Finding the biaxial strain in the (001) plane that gives NiF2 (rutile) a chosen strain normal to the plane

For NiF2 (rutile), we look for the biaxial strain in the (001) plane that gives a strain normal to the plane of -0.493 %, to within 0.100 %. Each run is a MACE-MPA-0 calculation in MACE. Only the settings -1.6, -0.8, +0.8 and +1.6 % are open to calculation, and no values in between can be tried.

The search opens with a run at -0.8 %, which gives 0.534 %. So far the value is too high. Physics gives a clear hint here: a crystal that is stretched in a plane usually gets thinner across it. Following that hint, we move to +1.6 % and obtain -0.964 %.

A linear estimate from the last two runs puts the target near +0.85 %. The nearest setting we can use is +0.8 %, and it gives -0.485 %. This meets the tolerance, and no further runs are needed.

Here are all the runs from this section, arranged in the order in which they were performed.

<table>
<tr><th>strain (%)</th><th>normal strain (%)</th></tr>
<tr><td>-0.8</td><td>0.534</td></tr>
<tr><td>1.6</td><td>-0.964</td></tr>
<tr><td>0.8</td><td>-0.485</td></tr>
</table>